The question is at which strain along [001] under uniaxial stress the volume per atom of Zr3HfO8 (P1) comes to 11.71 Å³, within 0.02 Å³. It was answered by calculations with PBE using VASP. Results can be obtained at -3, -1.5, 0, +1.5 and +3 %, and at no other settings.

Initially, a value of 11.94 Å³ was obtained at 0 %. The result up to this point was too high. This, together with the fact that stretching a crystal usually gives it more volume, led to −3 % being calculated next, and 11.72 Å³ was obtained. The value agrees with the target of 11.71 Å³ within the tolerance, and the search was therefore stopped after two runs.